The aim was to find the share of Zn replaced by Mg that brings the band gap of ZnSiO3 (Ibam) to 3.778 eV, within a tolerance of 0.060 eV, on the basis of PBEsol calculations carried out in the unnamed code. Runs can be carried out only at 0, 25, 50, 75 and 100 %, with no intermediate settings.

The first run, at 100 %, gives 4.316 eV. With the first run placed at one end of the range of settings and its result too high, all remaining candidates lie on a single side. Among them, 75 % comes next, and it gives 4.201 eV.

This moves toward the target without reaching it, and the next run, further on at 50 %, yields 3.950 eV. From a straight line through the last two points, the target should lie at roughly 33 %. The run at 25 %, the nearest setting available, yields 3.669 eV. No available setting reproduces 3.778 eV within the tolerance. The results for the neighbouring settings 25 % and 50 % enclose the target, and the one for 25 %, 3.669 eV, comes closest. Interpolating linearly between them places the target at about 35 %.